Target: an ionisation energy of 6.5 eV (tolerance 0.1 eV) among 13 films with (001) faces. I run PBE in VASP on one candidate after another. The geometries come from an earlier relaxation with PBEsol.

For each candidate the band gap is already known from earlier calculations, as follows.

```
candidate       crystal structure                    film  band gap (eV)
CdSnO3(001)                  C2/m                  14.1 Å           0.93
Ge2SnO6(001)                 C2/c                   5.3 Å           1.29
ScTaO4(001)                  C2/m                  19.5 Å           3.45
Sc2AlN3(001)                 Immm                  18.3 Å           0.64
ZrSiO4(001)                I4_1/a                  10.5 Å           4.19
Bi2O3(001)                   Pccn                  11.2 Å           1.73
Hf3Si2O10(001)                  –  8 Å, Si at the surface           3.43
ZrGeO4(001)                I4_1/a                   5.3 Å           3.73
Mg2ZnO3(001)               I4/mmm                  12.7 Å           2.20
TiSiO4(001)                  P2_1                   4.8 Å           0.92
SiGe(001)                    C2/c         5.6 Å, H-capped           2.13
ZrHfO4(001)                P2_1/c                  10.7 Å           3.60
InSb(001)                    Pa-3                   4.0 Å           1.36
```

Among films with (001) faces, a larger band gap has mostly gone with a higher ionisation energy in earlier results, so I let the band gap guide my choice.

The first crystal I calculate is Mg2ZnO3(001), with an ionisation energy of 4.5 eV. Since the value is too low, I pick ZrSiO4(001), whose band gap is larger at 4.19 eV. Result: 7.4 eV. Taking the last two results as a straight line, the target lies at a band gap near 3.57 eV, so I calculate ZrHfO4(001) (3.60 eV) next: 6.5 eV. That is the one. I stop here.